### ZnPbSeS (P4/mmm): setting the volume per atom by adjusting the pressure

To find the pressure at which ZnPbSeS (P4/mmm) has a volume per atom of 21.7 Å³ (within 0.1 Å³), I did a series of SevenNet-l3i5 runs with SevenNet 0.13.0. Bear in mind that the only settings available for runs are 0, 2, 4 and 6 GPa.

A first calculation at 0 GPa came out at 23.6 Å³. Because pressure lowers the volume per atom, a value that is too high tells you which side of the range to search. I therefore went to 2 GPa and got 22.9 Å³. A straight line through the last two runs reaches the target at about 5.4 GPa. The nearest available setting is 6 GPa, which gave 21.7 Å³. That falls within the tolerance, so no further runs were needed.